Screening crystals that contain iridium for a specified Debye temperature

The search covers 9 crystals that contain iridium, of which one with a Debye temperature of 442.5 K, to within 7.0 K, is required. Each candidate is calculated individually with MACE-MPA-0 in MACE 0.3.16. For each candidate, the volume per atom has been determined in earlier calculations. These values are collected below.

| candidate | structure | volume per atom (Å³) |
|---|---|---|
| Al3RhIr2 | P-3m1 | 13.608 |
| CaIrSO2 | P4/mmm | 15.256 |
| Ir2P | antifluorite | 14.245 |
| Ni6PdIrSi8 | Pm | 12.755 |
| ZnIrAs2 | R3m | 22.273 |
| Hf2VIrO8 | Cmm2 | 11.779 |
| CoIrSi2 | P2_1 | 12.114 |
| Cu2Ir | I4/mmm | 12.950 |
| PtIr9 | P-6m2 | 14.553 |

Previous results for crystals that contain iridium indicate that the Debye temperature is mostly lower where the volume per atom is larger. This relation informs the selection.

The search begins with CaIrSO2, whose Debye temperature is calculated to be 371.1 K.

Since the value falls short of the target, the next candidate should have a smaller volume per atom. The choice falls on Cu2Ir (12.950 Å³), which gives 279.6 K.

Against the expected tendency, Cu2Ir lies further from the target than before. The volume per atom evidently does not determine the outcome on its own, and the search proceeds. Being too low, this value points to a crystal with a smaller volume per atom. Hf2VIrO8, with 11.779 Å³, is calculated next and gives 449.1 K.

This identifies the crystal sought, and the search concludes after three runs.